Candidates come from a set of 12 crystals of four elements, and PET-OMat-S+D3(BJ) calculations in UPET 0.3.1 give the elastic constant C44 of each in turn until one reaches 19.4 GPa, within 3.0 GPa. The following table lists the mean nearest-neighbour distance for each candidate, taken from earlier calculations.

```
candidate,mean nearest-neighbour distance (Å)
Al2Ga2InP5 (R3m),2.3712
ZnCdHgTe3 (P3m1),2.7352
ZnCdNCl (P3m1),2.1174
Rb4CdAsP (R3m),3.0278
Al2GaIn3P6 (P3m1),2.4240
YScB2S6 (R-3),1.9787
Al2GaSbP2 (P3m1),2.4042
TiSi8SnC10 (R3m),1.8981
Mg4Te2SeS (P-42m),2.5610
Al2BAsP2 (I-4m2),2.2221
Li2ZrSO6 (R3),1.7739
Al2GaSbP2 (I-4m2),2.4269
```

The search draws on earlier results for crystals of four elements, which show that a larger mean nearest-neighbour distance mostly comes with a lower elastic constant C44.

A calculation on Al2BAsP2 opens the search and returns 58.4 GPa. The result lies above the target. We move to a larger mean nearest-neighbour distance and take Mg4Te2SeS (2.5610 Å), which yields 17.8 GPa. The search therefore ends with this crystal as the one sought.